We look for a crystal with a formation energy of -0.2870 eV/atom, give or take 0.0500 eV/atom, among 15 crystals that contain yttrium. The formation energy is computed for one candidate after another, with PET-OMat-S in UPET.

Below is the volume per atom of each candidate, as found in earlier calculations.

```
candidate,volume per atom (Å³)
YSc2AlN4 (I-4m2),11.82
SrY2Si2 (P4mm),36.74
CsY2AsC (P4mm),34.86
KY3TeSeS3 (P-6),40.83
YNbBe2Si2 (P-3m1),14.98
Y2AlN3 (I4/mmm),13.18
YScAlN3 (P3m1),11.53
YBi (CsCl type),29.51
YSc2Ga3N6 (C2),11.30
YTa3Mn3Ge6 (P6mm),16.79
LiY2ZnIn2 (P-6m2),23.33
YSc3In2N6 (Pmm2),12.58
YSc3AlN5 (R3m),11.54
YIn2N3 (C2/c),13.63
YScAlN3 (C2/c),11.76
```

Earlier results for crystals that contain yttrium show that those with a larger volume per atom mostly have a higher formation energy, which helps choose where to look next. The first candidate is LiY2ZnIn2, and its formation energy comes out as -0.4076 eV/atom. Below the target. YBi has a larger volume per atom, 29.51 Å³, and gives -0.6077 eV/atom. This time the rule of thumb did not hold: YBi took us further from the target. So the volume per atom is not all that matters here. The search goes on. With the result too low, the search moves to SrY2Si2, whose volume per atom is 36.74 Å³, a larger value. It yields -0.2742 eV/atom. With that, the crystal we were after is found, after three runs.